The question is which of 12 films with (110) faces has a surface energy of 2.3 J/m², within 0.1 J/m². I calculate the surface energy with PBE in SIESTA 5.4.2, one candidate at a time.

The candidates and their mean nearest-neighbour distances, taken from earlier calculations, are listed below.

```
candidate,crystal structure,film,mean nearest-neighbour distance (Å)
AlN(110),rock salt,5.7 Å,1.9241
Cu(110),fcc,3.8 Å,2.4904
AlFe(110),CsCl type,10.1 Å,2.4827
Fe2CoNi(110),P4/mmm,6.1 Å,2.4140
InSb(110),zinc blende,14.1 Å,2.8745
AlPd(110),CsCl type,6.5 Å,2.6169
InTe(110),rock salt,20.0 Å,3.0971
Na2S(110),antifluorite,7.0 Å,2.7919
AlNi(110),CsCl type,10.2 Å,2.4680
Pb2TeS(110),P4/mmm,6.3 Å,2.9048
AlCuTe2(110),I-42d,10.8 Å,2.6090
Ir(110),fcc,5.5 Å,2.5713
```

Earlier results for films with (110) faces show that those with a larger mean nearest-neighbour distance mostly have a lower surface energy. This relation guides the choice among the candidates. I began with AlPd(110). Its surface energy comes out as 1.3 J/m². The value lies below the target, which points to a smaller mean nearest-neighbour distance. The next candidate is Fe2CoNi(110), with 2.4140 Å, and it yields 2.3 J/m². This is the crystal I was looking for, so the search ends here.